Target: an in-plane stress of -0.877 GPa for In4Au (Ccce), tolerance 0.100 GPa. Variable: biaxial strain in the (001) plane. Calculations: PBE in VASP. Only the settings -1.5, -0.75, +0.75 and +1.5 % can be run.

Run 1 at +1.5 %: 0.850 GPa. More stretching needs more tensile stress. With the value too high, this points to -0.75 % as the next setting. Result: -0.543 GPa. The last two runs, joined by a straight line, give an estimate of about -1.29 %. The next run is at -1.5 %, the nearest setting available, and gives -1.134 GPa. The results for the adjacent settings -1.5 % and -0.75 % enclose -0.877 GPa, yet each lies outside the tolerance. The closest result belongs to -1.5 % and amounts to -1.134 GPa. Joining the two results by a straight line gives an estimate of about -1.17 % for the target.

For reference, the runs described above are tabulated here in chronological order.

```
strain (%),in-plane stress (GPa)
1.5,0.850
-0.75,-0.543
-1.5,-1.134
```